Using VASP with BEEF-vdW, candidates from 10 crystals of two elements are calculated one by one until one has a volume per atom of 14.13 Å³ within 0.70 Å³.

The table below lists the mean atomic mass of each candidate, which is already known.

```
candidate             mean atomic mass (u)
PbSe (rock salt)                       143
GaF (zinc blende)                       44
LaTe (rock salt)                       133
In2Au (antifluorite)                   142
CdO (rock salt)                         64
ZnS (wurtzite)                          49
SnS2 (CdI2 type)                        61
Mg3Sb2 (P-3m1)                          63
SnO2 (rutile)                           50
ScF3 (ReO3 type)                        25
```

Guiding the choice is a trend from earlier results for crystals of two elements: those with a higher mean atomic mass mostly have a larger volume per atom.

Starting with In2Au gives 26.37 Å³.

That is too high, so a crystal with a lower mean atomic mass is next: CdO, whose mean atomic mass is 64 u. It gives 13.91 Å³.

That matches the target of 14.13 Å³, so this is the crystal the search was looking for. Total: two runs.